At what pressure does the band gap of AlIn2AsP2 (P3m1) reach 0.73 eV, to within 0.01 eV? We answer this with calculations using WC in FLEUR MaX-R8.1. It should be borne in mind that the atomic positions and cell shapes come from a prior relaxation with PBE. The settings at which a run can be made are 0, 0.5, 1 and 2 GPa, and none besides.

Starting at 0 GPa, the result is 0.69 eV.
With the first run made at a limit of the range and its value too low, settings on only one side are left for consideration. 1 GPa is selected next. The result is 0.78 eV.
Drawing a straight line through the two most recent results, we expect the target near 0.44 GPa. We therefore run at 0.5 GPa, the closest setting to hand, and obtain 0.74 eV.
That result is close enough to the target of 0.73 eV, and the search ends after three runs.